The question addressed is at which share of S replaced by Se the density of BiSI (Pnma) reaches 6.40 g/cm³, within 0.01 g/cm³. This is answered by PET-MAD-S 1.6 calculations in UPET. The runs are limited to 0, 25, 50, 75 and 100 %, and no other settings can be calculated.

A first run was made at 100 %, giving 6.56 g/cm³. The first run was made at an end of the available range, and the value obtained was too high. Only settings on one side therefore remain, and 50 % is used next. A value of 6.40 g/cm³ is obtained. The value is accepted, since it falls within the tolerance of the target. The search ends after two runs.